Which of 12 crystals of space group I-42m has a maximum zone-centre phonon frequency without LO shift within 8.0 cm⁻¹ of 347.2 cm⁻¹? Candidates are calculated one by one with PET-OMAD-S in UPET. For each candidate, the bulk modulus from earlier calculations is given below.

```
candidate   bulk modulus (GPa)
GaCd2AgSe4                53.3
AlIn3Sb4                  43.0
Al4SbAs3                  62.1
Al4AsP3                   78.5
VCu3S4                    94.0
Al4Sb3As                  54.5
Na2CdSnTe4                22.5
Al4SbAsP2                 69.4
Mg2AlCuSe4                55.7
Ag3PS4                    64.2
TiZnCu2S4                 86.2
CaRu4Sn6                 120.8
```

In earlier results for crystals of space group I-42m, the bulk modulus and the maximum zone-centre phonon frequency without LO shift mostly rise together: a higher bulk modulus comes with a higher maximum zone-centre phonon frequency without LO shift. This is used to select candidates. The first calculation, for Na2CdSnTe4, yields a maximum zone-centre phonon frequency without LO shift of 188.6 cm⁻¹. The result is too low, so the next candidate has a higher bulk modulus: Al4SbAsP2, at 69.4 GPa. It gives 395.1 cm⁻¹. Joining the two most recent results by a straight line indicates a bulk modulus of about 58.5 GPa. Among those left, Mg2AlCuSe4 (55.7 GPa) lies nearest and gives 340.5 cm⁻¹. The result matches the target of 347.2 cm⁻¹ within the tolerance, so this crystal is the one sought.